The task was to find the biaxial strain in the (100) plane that brought the mean nearest-neighbour distance of BaSrTi2O6 (P4/mmm) to 2.1328 Å, within 0.0020 Å. Calculations were done with PET-OMAD-S in UPET. The available runs covered -1.2, 0, +1.2 and +2.4 % and no other settings.

At 0 %, the first result was 2.1170 Å. The value was too low. Since stretching a crystal usually moves its atoms apart, the next run used +2.4 %, which gave 2.1340 Å. This met the target of 2.1328 Å within the tolerance after two runs in total. By interpolation, the setting for exactly 2.1328 Å was about +2.23 %.